Density of states near the Fermi level across crystals that contain tungsten and the search for a target value

Using WC in FLEUR, the density of states near the Fermi level of 12 crystals that contain tungsten is calculated one at a time until one comes to 0.220 states/eV per atom, within 0.040 states/eV per atom. Before these calculations, the structures had been relaxed with r2SCAN.

The table below gives the known mean atomic mass of each candidate.

| candidate | mean atomic mass (u) |
|---|---|
| W2P3 (P-6m2) | 92.1 |
| V2W (I4/mmm) | 95.2 |
| HfTiWSi6 (P2) | 64.3 |
| WMo (Cmm2) | 139.9 |
| TaW2Mo (Pmmm) | 161.1 |
| ScHfW2Mo2 (Imm2) | 130.5 |
| NbW (R-3m) | 138.4 |
| W2MoSi3Ge3 (I4mm) | 85.1 |
| Ti2WSi2Ge4 (C2) | 69.6 |
| WMo3 (P2/m) | 117.9 |
| TiWN (Cm) | 81.9 |
| W2MoSi6 (C2/m) | 70.2 |

In earlier results for crystals that contain tungsten, the ones with a higher mean atomic mass were mostly also the ones with a higher density of states near the Fermi level, and that guided the order of the search.

First came TiWN. Its density of states near the Fermi level came out at 0.374 states/eV per atom. The value is too high, so the next choice was Ti2WSi2Ge4, whose mean atomic mass is lower at 69.6 u. It came out at 0.305 states/eV per atom. Since the result is above the target, I moved to a lower mean atomic mass and took HfTiWSi6 (64.3 u), which gave 0.254 states/eV per atom. Since that is close enough to 0.220 states/eV per atom, this crystal is the one the search was meant to find, and the search ends after three runs.